The aim is to find the pressure for which ZnS (zinc blende) has a Poisson's ratio of 0.384, to within 0.004. Calculations with PET-OMAD-S, carried out in UPET 0.3.1, serve this purpose. Results can be obtained at 0, 2.5, 5, 7.5 and 10 GPa, and at no other settings.

The search begins at 0 GPa, where the result is 0.308.
The search began at the edge of the range of settings, where the computed value proved too low. All remaining candidates lie on a single side, and among them 5 GPa is examined next, with a result of 0.352.
The last two runs, joined by a straight line, indicate the target at roughly 8.6 GPa. The closest setting that can be used is 7.5 GPa, where the result is 0.369.
A straight line fitted to the last two values meets the target at approximately 9.7 GPa. The run at 10 GPa, the setting closest to this estimate, returns 0.383.
With 0.383 at 10 GPa, the target is reached. The search thus concluded after four runs.